### The pressure at which GaIn3Te4 (I422) reaches a given lattice parameter a

To find the pressure at which GaIn3Te4 (I422) has a lattice parameter a of 8.31 Å (within 0.01 Å), calculations were run with r2SCAN using GPAW 26.7.0. The data set contains runs for 0, 0.5, 1 and 1.5 GPa, and for no other settings.

A first run is made at 0 GPa. It gives 8.43 Å. Because pressure usually shortens the lattice parameters, a value that is too high tells us which side to search next. The next setting is 1 GPa, with a result of 8.31 Å. This meets the target of 8.31 Å within the tolerance. The search took two runs in total.